We want to find, among 8 crystals that contain scandium, one whose electronic permittivity is 6.04 to within 0.30. Each candidate is calculated in turn with LDA in VASP. All structures were first relaxed with PBE and then used as they were. Earlier calculations provide the band gap of each candidate, and we list these values here.

```
candidate         band gap (eV)
ScAlInN3 (P3m1)             1.6
ScAlN2 (P3m1)               3.1
YScIn2N4 (Pmm2)             1.3
ScAlP2 (P3m1)               1.5
ScAl2InN4 (P3m1)            1.6
YSc2F9 (P-3m1)              6.3
ScF3 (ReO3 type)            6.0
YScAlInN4 (Pmm2)            1.3
```

For crystals that contain scandium, a larger band gap mostly goes with a lower electronic permittivity, as earlier results show. We use this to choose among the candidates.

Starting with YScIn2N4, we obtain 9.66. The value lies above the target, so the next candidate should have a larger band gap. We choose ScAlN2 (3.1 eV) and obtain 5.94. That settles the search: this crystal is the one that was looked for.